Selecting a candidate by density of states near the Fermi level from crystals of four elements

This memo reports a search among 8 crystals of four elements for one with a density of states near the Fermi level of 0.321 states/eV per atom, to within 0.010 states/eV per atom. Candidates are calculated one after another with LDA using PySCF 2.15.1. All geometries come from an earlier relaxation with PBE.

Known values of mean atomic mass for all candidates are given in the following table.

\begin{tabular}{lrr}
\hline
candidate & structure & mean atomic mass (u) \\
\hline
CdHgAsCl & P3m1 & 105.8 \\
AlGaAsN & Pmm2 & 46.4 \\
In3TlBi3Sb & Amm2 & 162.2 \\
Ga2In2SbN3 & Amm2 & 66.6 \\
LaLuCrGa6 & F-43m & 87.1 \\
WMoSi3Ge & P4mm & 72.8 \\
LaSmCrGa6 & F-43m & 84.4 \\
SnGeSiC & P3m1 & 57.9 \\
\hline
\end{tabular}

Earlier results for crystals of four elements show that those with a higher mean atomic mass mostly have a higher density of states near the Fermi level. This guides the choice of candidates. The first candidate is SnGeSiC, and its density of states near the Fermi level comes out as 0.057 states/eV per atom. Next, WMoSi3Ge, picked for its higher mean atomic mass of 72.8 u because the last value was too low. It returns 0.157 states/eV per atom. The next choice follows a straight line through the last two results, which reaches the target at a mean atomic mass near 97.2 u. Nearest remaining is CdHgAsCl (105.8 u), with 0.177 states/eV per atom. The value is below target. A higher mean atomic mass should help, so In3TlBi3Sb (mean atomic mass 162.2 u) was run next and gives 0.319 states/eV per atom. The crystal meets the requirement, so no further candidates are checked. Total: four runs.